## Matching a target band gap within crystals that contain arsenic

Among 10 crystals that contain arsenic, I want one whose band gap is 2.1 eV, within 0.1 eV. I run HSE06 in VASP, one candidate after another. All structures had been relaxed with PBE first. I already have the mean atomic mass for each candidate. It is listed here:

| candidate | mean atomic mass (u) |
|---|---|
| InAs (NiAs type) | 95 |
| Rb3As5O9 (P31m) | 46 |
| Al4SbAs3 (P-43m) | 57 |
| PbAs2O6 (P-31m) | 50 |
| Ga3SbAsP (Cm) | 73 |
| RbKMg4As2S2 (C222) | 44 |
| AlGaSbAs (Cm) | 73 |
| Al2Ga2InAs5 (Cm) | 68 |
| K4Li2AsP (Amm2) | 35 |
| Al5As2P3 (R3m) | 38 |

I rely on a trend seen in earlier results for crystals that contain arsenic: a higher mean atomic mass usually means a smaller band gap.

I start with RbKMg4As2S2. Its band gap comes out at 1.7 eV. That is below the target. Next is Al5As2P3, with a lower mean atomic mass of 38 u. Result: 2.1 eV. This is the crystal I was looking for.